At which strain along [001] under uniaxial stress does the density of AlF3 (ReO3 type) come to 3.006 g/cm³, to within 0.005 g/cm³? We answer this question with PBEsol calculations in VASP. The admissible settings for a run are -1.5, 0, +1.5 and +3 %. No other values can be treated.

The first run, at 0 %, gives 2.969 g/cm³.

Because stretching a crystal usually lowers its density, a result that is too low tells us on which side of the current setting to look. The next run uses −1.5 % and yields 3.004 g/cm³. This value is close enough to 3.006 g/cm³, and the search is complete after two runs.